# Screening crystals of four elements for a given bulk modulus

Which of these 15 crystals of four elements has a bulk modulus of 60.3 GPa, within 9.0 GPa? We calculate the bulk modulus with PET-OMAD-S in UPET, one candidate at a time.

The following table gives the volume per atom for each candidate, as obtained in earlier calculations.

| candidate | structure | volume per atom (Å³) |
|---|---|---|
| CsKPtC2 | P2/m | 25.967 |
| LiMgRhSn | F-43m | 15.919 |
| Ba2VInO6 | P4/mmm | 13.501 |
| Cu2Ag2TeSe | P4mm | 18.135 |
| Mg3Cd4Se5S2 | R3m | 26.263 |
| Zr3Ta2MoC6 | P3m1 | 11.590 |
| Sc4AlInN6 | Cm | 10.928 |
| HfInIrRu | F-43m | 16.369 |
| Ge2SnSe2S | P3m1 | 22.539 |
| AlGa2In2Sb5 | R3m | 31.041 |
| HfTiVN3 | P-3m1 | 9.700 |
| Be2GeSnP4 | I-4 | 18.390 |
| CdSiAsP | I2_12_12_1 | 22.246 |
| In4B2As5P | P1 | 22.030 |
| TiTa2VC4 | P2/m | 10.150 |

For crystals of four elements, earlier results give a useful rule: the volume per atom and the bulk modulus mostly move in opposite directions, so a larger volume per atom points to a lower bulk modulus. We let this guide the search.

We begin with CsKPtC2, which gives 39.3 GPa.

We fell short, so next comes CdSiAsP, whose volume per atom of 22.246 Å³ is smaller. Its result is 72.4 GPa.

A straight line through the last two results puts the target at a volume per atom of about 23.606 Å³. Of the candidates left, Ge2SnSe2S comes nearest, with 22.539 Å³, and it gives 46.0 GPa.

After three runs, the search ends without a match. The results so far, together with the rule that guided the search, place the wanted crystal at a volume per atom between 22.246 Å³ and 22.539 Å³, but none of the untried candidates falls in that range. The closest result was that of CdSiAsP, at 72.4 GPa.